Using the unnamed code with PBEsol, we determine the biaxial strain in the (0001) plane at which the in-plane stress of ZrHf2MoN4 (P3m1) comes to 6.8 GPa, allowing a tolerance of 0.9 GPa. Runs are limited to -2, -1, +1 and +2 %, and no intermediate settings are available.

A first calculation is made at +1 % and gives 3.8 GPa.

Physically, more stretching needs more tensile stress. As the value so far is too low, the next run was made with +2 %, which yields 7.4 GPa. The target value is thus reached within the tolerance, and the search ends at this point.